Finding the biaxial strain in the (010) plane that gives NbW2MoSe8 (Pmm2) a target mean nearest-neighbour distance

At which biaxial strain in the (010) plane does the mean nearest-neighbour distance of NbW2MoSe8 (Pmm2) come to 2.544 Å, within 0.001 Å? To answer this, r2SCAN+D3(BJ) calculations are run in VASP 6.6.1 at several settings. Only the settings -1.5, -0.75, 0, +0.75 and +1.5 % can be computed.

The search starts at 0 %, where the result is 2.535 Å.

Because stretching a crystal usually moves its atoms apart, and the value so far is too low, the workflow moves to +1.5 %. This run gives 2.545 Å.

This value matches 2.544 Å within the tolerance, which ends the search.

Interpolating the results gives about +1.350 % as the setting where exactly 2.544 Å would be reached.